**On the share of Hf replaced by Ta required for a given lattice parameter a of HfB2 (P6/mmm)**

The aim was a lattice parameter a of 3.098 Å for HfB2 (P6/mmm), to within 0.002 Å, by adjusting the share of Hf replaced by Ta. The calculations used PBEsol in VASP 6.6.1. No settings other than 0, 25, 50, 75 and 100 % can be used for the runs.

At 25 %, the calculation gives 3.112 Å. The value is above the target. Since one point does not indicate the direction, I tried 50 % next, which gave 3.106 Å. Linearly, the target would be reached at about 83 %. The nearest setting available is 75 %, and it yields 3.098 Å. The result is within the tolerance, which ends the search after three runs.